We searched 13 crystals of space group Cmc2_1 for one with a maximum zone-centre phonon frequency without LO shift of 763.92 cm⁻¹, to within 30.00 cm⁻¹. Candidates were calculated one after the other with PBEsol in VASP 6.6.1. The table below gives the bulk modulus for each candidate, as obtained in earlier calculations.

```
candidate  bulk modulus (GPa)
Ge2N2O                     80
Li2SnO3                    60
Cs2Se3                     12
Si2SnC3                   191
Li2SiO3                    79
Li2S3                      29
Ba2PbAs2                   33
RbKS3                      18
HfSi2C3                   198
Si2P2O                     35
CdHg2SeS2                  57
Si2N2O                    126
Al2O3                      87
```

In earlier results for crystals of space group Cmc2_1, the bulk modulus and the maximum zone-centre phonon frequency without LO shift mostly rise together, so that a higher bulk modulus goes with a higher maximum zone-centre phonon frequency without LO shift. We use this to pick candidates.

1. A first calculation for Ba2PbAs2 gives 166.80 cm⁻¹.
2. The result falls short of the target, which points to a crystal with a higher bulk modulus. For Si2N2O, with 126 GPa, the value is 1059.26 cm⁻¹.
3. A straight line through the last two results puts the target at a bulk modulus of about 95 GPa. Of the candidates left, Al2O3 comes nearest (87 GPa), and it gives 1036.25 cm⁻¹.
4. This is too high, so the next candidate should have a lower bulk modulus. We chose Si2P2O, with a bulk modulus of 35 GPa, which gives 878.99 cm⁻¹.

We ended the search at this point. Both the values obtained so far and the rule used to pick candidates indicate that the wanted crystal should have a bulk modulus between 33 GPa and 35 GPa. No candidate left untried lies in this window. The nearest value came from Si2P2O (878.99 cm⁻¹).